At which share of Nb replaced by Ta does the formation energy of Nb3Sb (Pm-3n) come to -0.3108 eV/atom, to within 0.0100 eV/atom? Calculations with MACE-MPA-0 in MACE 0.3.16 are used to find out. Only the settings 0, 33.3, 66.7, 83.3 and 100 % can be run.

Run 1 at 66.7 % gives -0.1669 eV/atom.

Too high. With a single point the direction is undetermined, so 100 % is tried next and gives -0.0921 eV/atom.

A straight line through the last two runs reaches the target at about 3 %. The nearest available setting is 0 %, which gives -0.3074 eV/atom.

The result is within the tolerance, so no further runs are needed. Total: three runs.